Using VASP with r2SCAN, I looked for the biaxial strain in the (010) plane at which the volume per atom of AuTe2I (Pmma) came to 33.374 Å³, allowing a deviation of 0.100 Å³. I was limited to runs at -3, -1.5, 0, +1.5 and +3 %, so no intermediate settings were tried.

The starting point was 0 %, and the run there gave 31.922 Å³. The result so far was too low, and stretching a crystal usually gives it more volume. That pointed to +1.5 % as the next setting, which gave 32.639 Å³. From a linear estimate based on the last two runs, the target lay at about +3.0 %. I used +3 %, the nearest setting available, and got 33.381 Å³. That matched the target of 33.374 Å³ within the tolerance, so I stopped.

The runs described above, in the order they were made, were as follows:

<table>
<tr><th>strain (%)</th><th>volume per atom (Å³)</th></tr>
<tr><td>0</td><td>31.922</td></tr>
<tr><td>1.5</td><td>32.639</td></tr>
<tr><td>3</td><td>33.381</td></tr>
</table>